The search is among 13 crystals that contain tantalum. The target is a formation energy of -2.67 eV/atom, within 0.10 eV/atom. Calculations are made singly, with PBE in CP2K.

The candidates are listed below, with their known mean atomic mass.

<table>
<tr><th>candidate</th><th>structure</th><th>mean atomic mass (u)</th></tr>
<tr><td>ScTaGePb3</td><td>C2</td><td>153.36</td></tr>
<tr><td>Na2TaAsO6</td><td>R-3</td><td>39.78</td></tr>
<tr><td>YTaZnRe</td><td>F-43m</td><td>130.36</td></tr>
<tr><td>Zr2TaNbO8</td><td>P-4m2</td><td>48.69</td></tr>
<tr><td>TiTaN2</td><td>R-3m</td><td>64.21</td></tr>
<tr><td>Sr2TaGaO6</td><td>Fm-3m</td><td>52.19</td></tr>
<tr><td>TaW</td><td>Cmmm</td><td>182.39</td></tr>
<tr><td>SrTaNO2</td><td>I4/mcm</td><td>62.91</td></tr>
<tr><td>Ta2W3</td><td>C2/m</td><td>182.68</td></tr>
<tr><td>NaLiTa2O6</td><td>R3</td><td>48.78</td></tr>
<tr><td>TaNb5N6</td><td>C2/m</td><td>60.79</td></tr>
<tr><td>ZrTa</td><td>Cmmm</td><td>136.09</td></tr>
<tr><td>TaVN2</td><td>P3m1</td><td>64.98</td></tr>
</table>

Among crystals that contain tantalum, a higher mean atomic mass has mostly been found together with a higher formation energy. The choice of candidates is guided by this.

The search begins with Zr2TaNbO8. It gives -2.86 eV/atom.

Too low a value is found. Next comes TaNb5N6, whose mean atomic mass is higher, at 60.79 u. The result is -1.08 eV/atom.

The last two results are joined by a straight line. It meets the target near a mean atomic mass of 49.98 u. So NaLiTa2O6 is taken, at 48.78 u, and gives -2.74 eV/atom.

The crystal sought has therefore been found.